## Screening films that contain oxygen by surface energy

I searched 12 films that contain oxygen for a surface energy of 0.788 J/m², allowing 0.080 J/m² either way, calculating one candidate at a time with rigid-ion Morse in LAMMPS. The table below lists the mean nearest-neighbour distance of each candidate, taken from earlier calculations.

```
candidate       crystal structure    film  mean nearest-neighbour distance (Å)
MgSiO3(001)                  C2/m  16.7 Å                                 1.68
Al2O3(11-20)                 R-3c   9.5 Å                                 1.78
MgZnO2(11-20)                P3m1   6.5 Å                                 1.93
GeO2(100)                  rutile   8.9 Å                                 1.82
SrO(110)                rock salt   3.6 Å                                 2.46
Li2SiO3(110)               Cmc2_1   9.2 Å                                 1.67
ZrGeO4(010)                P2_1/m   7.4 Å                                 1.82
SiO2(110)                  C222_1   4.3 Å                                 1.59
MgTiO3(0001)                  R-3   9.2 Å                                 1.93
CaO(001)                rock salt   7.2 Å                                 2.39
MgNi2O3(10-10)              P-3m1   5.1 Å                                 1.92
Mg2Ge3O8(100)                C2/m   9.7 Å                                 1.86
```

Among films that contain oxygen, the earlier calculations mostly pair a larger mean nearest-neighbour distance with a lower surface energy. I applied this rule only to films that contain oxygen when choosing the next candidate. I started with ZrGeO4(010), whose surface energy came out as 1.398 J/m². Since the result was too high, the next candidate needed a larger mean nearest-neighbour distance. I chose MgZnO2(11-20), with 1.93 Å, and got 1.269 J/m². A linear estimate from the last two results points to a mean nearest-neighbour distance of about 2.34 Å. Among those left, CaO(001) with 2.39 Å comes closest, and its result was 0.814 J/m². That matches the target of 0.788 J/m² within the tolerance, which makes this crystal the one sought. The search took three runs.